The aim of this part is to find the biaxial strain in the (0001) plane at which the minimum direct gap of Ga3InSe4 (P3m1) reaches 1.34 eV, to within 0.05 eV, using r2SCAN+rVV10 calculations in the unnamed code. Only the settings -2, -1, 0, +1 and +2 % were available for the runs.

The search begins at 0 %, where the result is 1.13 eV. This is too low, and one run alone does not show which way to go, so a second run was made at -2 %, which gives 1.60 eV. A linear estimate from the last two runs puts the target near -0.9 %, so I chose the nearest available setting, -1 %, where the result is 1.36 eV. That is within the tolerance, so this run concluded the search.